We seek the pressure that brings the volume per atom of Si2GeO6 (C222) to 14.2 Å³, within 0.1 Å³, using PBE calculations in VASP. The admissible settings are 0, 2, 4, 6 and 8 GPa, and no others.

At 8 GPa, the first run gives 13.9 Å³. The value is too low. Given that pressure lowers the volume per atom, the appropriate next setting is 4 GPa. The run with 4 GPa gives 14.4 Å³.

By a straight line through the last two points, the target lies at about 5.6 GPa. Next run at 6 GPa, the nearest possible setting, gives 14.2 Å³. The result lies within the tolerance around the target 14.2 Å³. The search stops after three runs.